This search asks which pressure gives BaMgSe2 (R-3m) a band gap of 2.60 eV, to within 0.02 eV. Each step is an HSE06@PBE calculation in GPAW. The atomic positions and cell shapes are relaxed beforehand with PBE. We can compute the crystal only at 0, 2, 4 and 6 GPa.

At 0 GPa, the calculation returns 2.65 eV.

The search starts at an extreme setting, and the value there is too high. That leaves only one direction to go. Setting 2 GPa comes next and yields 2.53 eV.

Neither 0 GPa nor 2 GPa hits the target within the tolerance, although these neighbouring settings bracket 2.60 eV. The closest result belongs to 0 GPa, at 2.65 eV. Drawing a straight line between the two gives an estimate of about 0.8 GPa for where the target lies.